Searching crystals of four elements for a wanted maximum zone-centre phonon frequency without LO shift

Which of 11 crystals of four elements has a maximum zone-centre phonon frequency without LO shift of 340.2 cm⁻¹, within 20.0 cm⁻¹? We calculate the maximum zone-centre phonon frequency without LO shift with PBEsol in the unnamed code, one candidate at a time.

The table below lists the mean atomic mass of each candidate, which is already known.

```
candidate    structure  mean atomic mass (u)
Ga4SbAsP2          R3m                 67.19
Mg2HfGeSe6          R3                 77.36
InPSe2S2            C2                 61.31
LiCdAuSn         F-43m                108.76
AlGa2In3As6         C2                 80.03
CuGeAsS            R3m                 60.79
Al2Ga2As3P        Amm2                 56.14
TiCuPtW           P4mm                122.58
Al5SbAs3P          R3m                 51.24
LuScNb2O8        I-4m2                 44.48
Nb2W2CN           P4mm                 96.58
```

Earlier results show that, for crystals of four elements, the maximum zone-centre phonon frequency without LO shift is mostly lower where the mean atomic mass is higher. This is the rule we use to pick candidates.

The search opens with Al5SbAs3P, whose calculated maximum zone-centre phonon frequency without LO shift is 426.7 cm⁻¹. The value lies above the target, so we turn to InPSe2S2, whose mean atomic mass of 61.31 u is higher. It comes out at 532.3 cm⁻¹. Here the rule of thumb did not hold, since InPSe2S2 moved the result away from the target. The mean atomic mass is only part of the picture, and the search continues. We are too high, which points to a crystal with a higher mean atomic mass. With 80.03 u, AlGa2In3As6 fits, and it gives 331.7 cm⁻¹. With that, this crystal meets the target of 340.2 cm⁻¹, and no further candidates need checking.